**A crystal with a set maximum zone-centre phonon frequency without LO shift, sought among crystals that contain sulfur**

Target: a maximum zone-centre phonon frequency without LO shift of 206.9 cm⁻¹, within 20.0 cm⁻¹, among 11 crystals that contain sulfur. Each candidate is calculated in turn with PBEsol in VASP. Known mean nearest-neighbour distance of the candidates, from previous calculations:

```
candidate            mean nearest-neighbour distance (Å)
BaNa4S2Br2 (P4/mmm)                                2.812
Cs2CdS2O6 (R-3m)                                   1.898
BeS (NiAs type)                                    2.295
PbSbS2Br (C2/m)                                    2.719
MgBeCdS3 (P3m1)                                    2.286
Cs2ZnS2O6 (R-3m)                                   1.875
BaTiSO2 (Pmm2)                                     2.169
In2SeS2 (Imm2)                                     2.512
Bi3Se2S (P-3m1)                                    2.968
Ca3SnS (Pm-3m)                                     2.838
LiCdPS4 (I-4)                                      2.170
```

Previous results for crystals that contain sulfur indicate that a larger mean nearest-neighbour distance mostly comes with a lower maximum zone-centre phonon frequency without LO shift. Candidates were chosen with this in mind.

1. First candidate: In2SeS2. Result: 292.7 cm⁻¹.
2. Too high. Next comes PbSbS2Br, whose mean nearest-neighbour distance is larger (2.719 Å). Result: 288.0 cm⁻¹.
3. To bring the result down, Ca3SnS is calculated next, with a larger mean nearest-neighbour distance of 2.838 Å. It gives 373.6 cm⁻¹.
4. Contrary to the rule of thumb, the value for Ca3SnS lies further from the target. Evidently more than the mean nearest-neighbour distance matters. The search proceeds. Since the last value exceeds the target, a candidate with a larger mean nearest-neighbour distance is chosen. Bi3Se2S (2.968 Å) gives 194.1 cm⁻¹.

The crystal sought has been found.